Search over 15 crystals that contain sulfur for a band gap of 3.478 eV within 0.200 eV. Method: evGW@r2SCAN in VASP 6.6.1, one candidate per run. All structures had been relaxed with HSE06 first. The mean atomic mass, already known, is listed for each candidate:

| candidate | structure | mean atomic mass (u) |
|---|---|---|
| Mg3ZnSe2S2 | Pm | 45.0 |
| LiGaS2 | I-42d | 35.2 |
| GeS2 | P4_12_12 | 45.6 |
| CdAg2GeS4 | Pmn2_1 | 66.1 |
| CuCSN | R3m | 30.4 |
| AgHgSI | Pmma | 116.9 |
| Cu4SeC4S3N4 | R3m | 33.3 |
| MgS | rock salt | 28.2 |
| Mg4Te3S | Cm | 64.0 |
| ZnS | zinc blende | 48.7 |
| SnS2 | I-42d | 60.9 |
| Cd2Ag4GeSnS8 | Pm | 69.0 |
| Mg4TeS3 | Cm | 40.1 |
| MgS | zinc blende | 28.2 |
| MgS | NiAs type | 28.2 |

Guide: for crystals that contain sulfur, earlier results show a smaller band gap mostly where the mean atomic mass is higher. SnS2 comes first and yields 3.976 eV. Above the target, so a higher mean atomic mass is needed: Cd2Ag4GeSnS8, at 69.0 u, gives 1.546 eV. A linear estimate places the target near a mean atomic mass of 62.6 u. Of the remaining candidates, Mg4Te3S (64.0 u) is closest and yields 3.604 eV. Mg4Te3S meets the target with 3.604 eV, after three runs.